Finding the share of Si replaced by Ge that gives Si (Ia-3) a set density

Goal: a density of 2.92 g/cm³ ± 0.10 g/cm³ for Si (Ia-3), by varying the share of Si replaced by Ge. Calculations: PBE, CP2K. Runs are possible only at 0, 12.5, 50, 87.5 and 100 %.

The first run, at 100 %, gives 5.44 g/cm³. With the extreme setting the value is too high, which leaves settings on one side only. 50 % comes next and gives 4.15 g/cm³. Drawing a straight line through the last two results gives roughly 2 %. The closest setting, 0 %, yields 2.53 g/cm³. A linear estimate puts the target at about 12 %, so 12.5 % is next and gives 2.97 g/cm³. This lies within the tolerance. Done after four runs.